## Crystals that contain bismuth with a given formation energy

Which of 10 crystals that contain bismuth has a formation energy of -0.76 eV/atom, within 0.08 eV/atom? The formation energy is calculated for one candidate at a time with MACE-MPA-0 in MACE.

For each candidate, the mean nearest-neighbour distance from earlier calculations is as follows.

```
candidate            mean nearest-neighbour distance (Å)
SrBiAsO6 (P312)                                     1.98
Na2Bi2SeS3 (Imm2)                                   2.84
Sr2NbBiSe6 (P4/mmm)                                 2.82
NaTa2BiO6 (Fm-3m)                                   2.18
Bi4TeSeO4 (C2/m)                                    2.54
AlIn2Bi3 (P3m1)                                     2.86
GeBi2Te2Se2 (Pmm2)                                  2.83
KTiBiO4 (P4/nmm)                                    2.12
Bi2Sb2Te4SeS (Cm)                                   2.98
BaCa2Bi2 (Cmc2_1)                                   3.28
```

The choice is guided by earlier results for crystals that contain bismuth, in which the formation energy is mostly higher where the mean nearest-neighbour distance is larger. The first candidate, GeBi2Te2Se2, gives a formation energy of -0.15 eV/atom. Too high, so the search turns to a smaller mean nearest-neighbour distance, choosing Bi4TeSeO4 (2.54 Å), which gives -1.06 eV/atom. Too low, so the search turns to a larger mean nearest-neighbour distance, choosing Sr2NbBiSe6 (2.82 Å), which gives -0.81 eV/atom. The search ends here, as this crystal fulfils the requirement.